Which of 12 crystals that contain gallium reaches a band gap of 0.57 eV, within 0.10 eV? To answer this, the band gap is computed with PBEsol in VASP 6.6.1 for one candidate at a time. For each candidate, the formation energy is known from previous calculations. The values are as follows.

| candidate | structure | formation energy (eV/atom) |
|---|---|---|
| AlGa2InAs2N2 | Pmm2 | -0.1881 |
| Ga4C3 | R-3m | 0.4971 |
| Ga2Ag2SeS3 | C2 | -0.4923 |
| GaIn5N6 | P31m | -0.1160 |
| GaIn2As3 | Cm | -0.2187 |
| ScAlGa | Imma | -0.5508 |
| AlGa2B3N6 | P31m | -0.7552 |
| AlGa4InAs5P | Cm | -0.3150 |
| GaIn4Sb2P3 | R3m | -0.0811 |
| Y2Ga3N5 | Immm | -0.7244 |
| Al3Ga2N5 | R3m | -1.1427 |
| GaBN2 | R3m | -0.6012 |

For crystals that contain gallium, a higher formation energy has mostly been found together with a smaller band gap in earlier results. The search uses this to decide which candidate to calculate next. The search starts with Ga4C3, and the calculation gives 0.20 eV. With the last result too low, GaIn4Sb2P3 is chosen next for its lower formation energy of -0.0811 eV/atom. Its calculation gives 0.00 eV. Here the rule of thumb fails: GaIn4Sb2P3 moves the result away from the target, showing that the formation energy alone does not determine it. The workflow continues with another candidate. Since the result lies below the target, a crystal with a lower formation energy is taken next: GaIn2As3, at -0.2187 eV/atom, which gives 0.00 eV. Since the result lies below the target, a crystal with a lower formation energy is taken next: AlGa4InAs5P, at -0.3150 eV/atom, which gives 0.52 eV. This crystal satisfies the target within the tolerance, which ends the search after four runs.